Among 11 crystals of four elements, one with an electronic permittivity of 2.668, within 0.100, was sought. The electronic permittivity was calculated for one candidate at a time with the unnamed code at the r2SCAN level. The band gap of each candidate is known from earlier calculations and is listed below.

```
candidate          band gap (eV)
Na3SbSe2S2 (Fmm2)            1.9
Th2SiGeO8 (I-4m2)            5.1
Mg2TaAlO6 (Fm-3m)            2.5
K4GeCS6 (P-62m)              1.9
CaMgSi2P4 (I-4)              1.6
Si3Ge2SnN8 (Pm)              3.0
GaIn2Ag3S6 (C2/m)            1.4
Mg4CdSe2S3 (R3m)             2.7
Y2InCu3O6 (C2/m)             2.2
SrAl2Ge2O8 (P-3)             4.6
CuCNO (P6_3mc)               1.7
```

Earlier results for crystals of four elements show that those with a larger band gap mostly have a lower electronic permittivity. This is used to guide the choice of candidates.

The calculations began with CuCNO, whose electronic permittivity came out as 3.813.

A result above the target was obtained, so Mg2TaAlO6 was selected, having a larger band gap of 2.5 eV. The calculation gave 3.977.

Contrary to the rule of thumb, the result for Mg2TaAlO6 departed from the target. The band gap alone is thus insufficient as a guide, and the search was continued. Since the last result was too high, a candidate with a larger band gap was taken. For Mg4CdSe2S3 (2.7 eV), 4.270 was obtained.

For Mg4CdSe2S3, the deviation from the target increased, in contradiction to the rule of thumb. Factors other than the band gap must contribute, and further candidates were considered. Since the last result was too high, a candidate with a larger band gap was taken. For SrAl2Ge2O8 (4.6 eV), 2.632 was obtained.

This crystal meets the tolerance and is recorded as the result of the search, which required four runs.